The question to be answered is at which biaxial strain in the (001) plane the density of WB (I4_1/amd) reaches 15.89 g/cm³, within 0.03 g/cm³. It is answered by calculations with r2SCAN in VASP. Only a limited set of settings is available for the calculations, namely -1.6, -0.8, 0, +0.8 and +1.6 %.

The first run, at 0 %, gives 15.59 g/cm³. It is known that stretching a crystal usually lowers its density. With the current value too low, the setting is therefore moved to -0.8 %, and 15.73 g/cm³ is obtained. The linear estimate from the last two runs is about -1.71 %. Since -1.6 % is the nearest available setting, it is chosen, and it gives 15.87 g/cm³. This is within the tolerance, and the search is ended.